## A search over crystals that contain hafnium for a chosen value of band gap

We have 11 crystals that contain hafnium and want one with a band gap of 0.33 eV, allowing 0.04 eV. Calculations with optB88-vdW in CP2K are made for one candidate at a time. We did not relax the structures with the same method: that step had already been done with r2SCAN+D3(BJ). The following table gives the mean atomic mass of all candidates, known before the search begins.

```
candidate	structure	mean atomic mass (u)
HfSn2SeS5	P3m1	72.80
HfPtSe3S	P3m1	107.09
HfSnS4	P-3m1	70.91
ZrHf2Te4SeS	Cm	118.85
ZrHf2Te5S	Cm	124.25
ZrHfSn2S8	Pm	63.63
Hf4Te5S3	Cm	120.68
HfS2	CdI2 type	80.87
Zr2HfS6	P-3m1	61.48
ZrHf2SeS5	P3m1	76.39
ZrHf2Te3Se2S	Cm	113.45
```

To choose the next candidate, we use a trend seen in earlier results for crystals that contain hafnium: where the mean atomic mass is higher, the band gap is mostly smaller. The search opens with HfSnS4. Its band gap is 1.08 eV. Since we are above the target, we choose a crystal with a higher mean atomic mass. ZrHf2Te3Se2S, at 113.45 u, gives 0.00 eV. Joining the last two results by a straight line, we expect the target at a mean atomic mass near 100.45 u. The closest remaining candidate is HfPtSe3S (107.09 u), which gives 0.35 eV. This crystal meets the requirement, which completes the search.